GeSiC2 (P-4m2): setting the transverse strain by strain along [001] under uniaxial stress

The question is which strain along [001] under uniaxial stress brings the transverse strain of GeSiC2 (P-4m2) to 0.149 %, within 0.030 %. Calculations with GFN1-xTB in tblite answer it. The set of possible settings is limited to -1, -0.5, +0.5 and +1 %.

At +0.5 %, the first result is −0.147 %.

So far the result is too low. Since a crystal that is stretched in one direction usually shrinks across it, the next setting is −0.5 %. It gave 0.147 %. This matches the target within the tolerance. The search ends here.